At which biaxial strain in the (001) plane does the mean nearest-neighbour distance of CeFeCoGe2 (I-4m2) reach 2.5004 Å, to within 0.0020 Å? Calculations with PBEsol in GPAW answer this. No setting other than -1, 0, +1 and +2 % can be run.

Starting at -1 %, the value comes out at 2.4660 Å. 0 % is tried next because the value so far is too low and stretching a crystal usually moves its atoms apart. The result is 2.4773 Å. The last two runs, joined by a straight line, point to about +2.0 %. The run is made at +2 %, the nearest setting, and gives 2.5017 Å. That meets the target of 2.5004 Å within the tolerance, so no further runs are needed.